## Searching crystals that contain aluminium for a target transverse speed of sound

We look for a crystal with a transverse speed of sound of 5.08 km/s, allowing 0.10 km/s, among 10 crystals that contain aluminium. One candidate at a time is calculated with PBE in VASP. For all candidates the mean atomic mass is known beforehand. The table below gives it.

```
candidate           mean atomic mass (u)
CaAl2 (P6/mmm)                     31.35
AlInO3 (P6_3/mmc)                  37.96
YAl3N4 (Cmmm)                      28.23
NbAlC2 (R-3m)                      35.98
Al4As3P (Pm)                       45.46
Al2CuAg (Imm2)                     56.34
Al2In2As3P (Pmm2)                  67.42
Sc2Al3In3N8 (Cmm2)                 39.21
Al3GaSb2As2 (Fmm2)                 68.00
AlAg (R-3m)                        67.43
```

For crystals that contain aluminium, previous results suggest a simple guide: where the mean atomic mass is higher, the transverse speed of sound is mostly lower. The candidates are picked with this in mind.

We begin with AlInO3. Its transverse speed of sound comes out as 3.97 km/s. Because this is too low, we try CaAl2, which has a lower mean atomic mass (31.35 u), and obtain 4.06 km/s. The result falls short, and the next choice is YAl3N4, whose mean atomic mass of 28.23 u is lower. It yields 5.44 km/s. No crystal was found. Taken together, the computed values and the search rule indicate that the wanted mean atomic mass lies between 28.23 u and 31.35 u. None of the candidates not yet computed falls there. Of the crystals computed, YAl3N4 came closest, with 5.44 km/s.